# Setting the formation energy of TaVC2 (P-6) by adjusting the share of V replaced by Cr

Which share of V replaced by Cr brings the formation energy of TaVC2 (P-6) to 0.05 eV/atom, give or take 0.01 eV/atom? The calculations below, done with PBE in GPAW, settle it. As for the grid, it covers 0, 33.3, 66.7 and 100 % and nothing in between, since no other settings could be run.

The first run, at 0 %, gives -0.01 eV/atom. With the first run at the end of the range already too low, the search could only move one way. Running 33.3 % gave 0.01 eV/atom. The last two results, joined by a straight line, hit the target at roughly 100 %. So next is 100 %, giving 0.11 eV/atom. Based on a straight line through the previous two runs, about 60 % should do it. Running at 66.7 %, the nearest option, gives 0.05 eV/atom. Close enough: the result is within tolerance, and four runs were needed in total.